Goal: find the biaxial strain in the (0001) plane at which MgZnTe2 (P3m1) has a band gap of 2.499 eV (±0.020 eV). All runs used GLLB-SC in GPAW 26.7.0. Geometries come from an earlier relaxation with PBEsol. Runs are only available at -2.4, -1.2, 0, +1.2 and +2.4 %.

First run at 0 %, result 2.378 eV. That falls short, and the direction isn't clear from one run. At -2.4 % I get 2.506 eV. This is within the tolerance, and the search is done. An interpolation between the runs puts exactly 2.499 eV at about -2.27 %.